At which strain along [1-100] under uniaxial stress does the density of Co3Si (P6_3/mmc) reach 8.40 g/cm³, within 0.01 g/cm³? Calculations with r2SCAN in the unnamed plane-wave code are used to answer this. Calculations are available at -3, -1.5, 0, +1.5 and +3 % and at no other settings.

The first run, at -1.5 %, gives 8.46 g/cm³. The value so far is too high. Since stretching a crystal usually lowers its density, the next setting is 0 %, which gives 8.40 g/cm³. This lies within the tolerance of the target, and the search ends after two runs.